The question here is which biaxial strain in the (010) plane gives NbVO5 (Cm) a density of 4.028 g/cm³, within 0.010 g/cm³. We calculate the density with PBEsol, using GPAW 26.7.0. We can only run the calculations at -1.2, 0, +1.2 and +2.4 %.

The first run, at 0 %, gives 4.091 g/cm³.

So far the result is too high. We know that stretching a crystal usually lowers its density. This points to +1.2 %, which yields 4.028 g/cm³. The search stops here, with two runs in total, because this value matches 4.028 g/cm³ closely enough.